**The volume per atom of SiSn (P6_3mc) as a function of biaxial strain in the (0001) plane: locating a target value**

Using MACE-MPA-0 in MACE 0.3.16, we search for the biaxial strain in the (0001) plane at which the volume per atom of SiSn (P6_3mc) equals 27.014 Å³, give or take 0.020 Å³. Since calculations could be done at -1.5, -1, -0.5 and 0 % only, the question must be answered among these values.

Starting at 0 %, we find 27.318 Å³. Because stretching a crystal usually gives it more volume and the current value is too high, the search moves to -1 %. The result there is 27.003 Å³.

With 27.003 Å³ at -1 %, the target of 27.014 Å³ is met, after two runs. For the record, interpolating between the runs gives about -0.965 % as the setting for exactly 27.014 Å³.